I looked for the share of Al replaced by In that brings the maximum zone-centre vibration frequency of AlN (zinc blende) to 711.0 cm⁻¹, within 5.0 cm⁻¹, using r2SCAN in the unnamed plane-wave code. We can only run at 0, 25, 50 and 75 %, which means the closest match among those is the best we can report.

The first setting tried is 0 %, which gives 727.7 cm⁻¹.

That first value was too high, and because it came from the setting at the edge of the range, there's just one direction left to try. 25 % came next and gave 701.6 cm⁻¹.

So the search ends without a match. The results for 0 % and 25 % bracket 711.0 cm⁻¹, but both are outside the tolerance. The nearest is 25 % at 701.6 cm⁻¹, and a linear interpolation suggests the target would be reached at about 16 %.